# Tuning the minimum optical phonon frequency of LiHgP (half-Heusler) by biaxial strain in the (111) plane

Target: a minimum optical phonon frequency of 107.6 cm⁻¹ ± 2.0 cm⁻¹ for LiHgP (half-Heusler). Parameter varied: biaxial strain in the (111) plane. Method: PBE, Quantum ESPRESSO 7.5. Calculations can be carried out at the following settings only: 0, +1, +2 and +3 %.

First setting: 0 %. Result: 141.0 cm⁻¹. The first run used an end setting of the range and its result was too high, so only settings on one side remain. The next is +1 %, which gives 131.6 cm⁻¹. The last two runs, joined by a straight line, place the target at about +3.6 %. At +3 %, the nearest setting available, the result is 108.1 cm⁻¹. That lies within the tolerance, and no further runs are needed.

Each of the runs described is set out in the table that follows, in the order performed.

| strain (%) | min. optical phonon at Γ (cm⁻¹) |
|---|---|
| 0 | 141.0 |
| 1 | 131.6 |
| 3 | 108.1 |